The question was which of 15 crystals that contain aluminium had a band gap of 4.003 eV, within 0.100 eV. The band gap was calculated for one candidate at a time with LDA in CP2K. Structural relaxation had been done beforehand with PBEsol.

Below, the already known mean atomic mass is listed for every candidate.

<table>
<tr><th>candidate</th><th>structure</th><th>mean atomic mass (u)</th></tr>
<tr><td>ScAlIn2N4</td><td>R3m</td><td>44.7</td></tr>
<tr><td>ScAl7N8</td><td>Cm</td><td>21.6</td></tr>
<tr><td>Al3GaAsP3</td><td>R3m</td><td>39.8</td></tr>
<tr><td>Al6CoNiCu2</td><td>P3m1</td><td>40.7</td></tr>
<tr><td>La2MnAlO6</td><td>C2/m</td><td>45.6</td></tr>
<tr><td>Sc2Al2SiC2</td><td>R3m</td><td>28.0</td></tr>
<tr><td>Sc2Al3InN6</td><td>P31m</td><td>30.8</td></tr>
<tr><td>AlGaInN3</td><td>Imm2</td><td>42.3</td></tr>
<tr><td>MgAlGa3CdO8</td><td>R3m</td><td>35.8</td></tr>
<tr><td>Al3InN4</td><td>Pm</td><td>31.5</td></tr>
<tr><td>Al2Cu</td><td>antifluorite</td><td>39.2</td></tr>
<tr><td>ScAl2GaN4</td><td>P3m1</td><td>28.1</td></tr>
<tr><td>AlIn2P3</td><td>Cm</td><td>58.3</td></tr>
<tr><td>GaAlAs2</td><td>Pmn2_1</td><td>61.6</td></tr>
<tr><td>AlInSe3</td><td>P6_3/mmc</td><td>75.7</td></tr>
</table>

For crystals that contain aluminium, earlier results indicated that the band gap was mostly smaller where the mean atomic mass was higher. This rule guided the search.

First, Al3InN4 was taken, giving a band gap of 2.190 eV.

The result was too low, so a crystal with a lower mean atomic mass was taken next: ScAl7N8, whose mean atomic mass is 21.6 u. It gave 4.063 eV.

The crystal therefore met the requirement, and the search stopped here.